Here I determine, with PBE calculations in the unnamed plane-wave code, the biaxial strain in the (110) plane at which AlCu (P4/mmm) has an in-plane stress of -2.6 GPa within 0.5 GPa. Runs were possible only at -2, -1, +1 and +2 %, so the answer is limited to these settings.

At +2 %, the first result is 4.2 GPa.

Because more stretching needs more tensile stress and the current value is too high, the next setting to try is -1 %. It gives -2.6 GPa.

This is within the tolerance, so I stopped after two runs.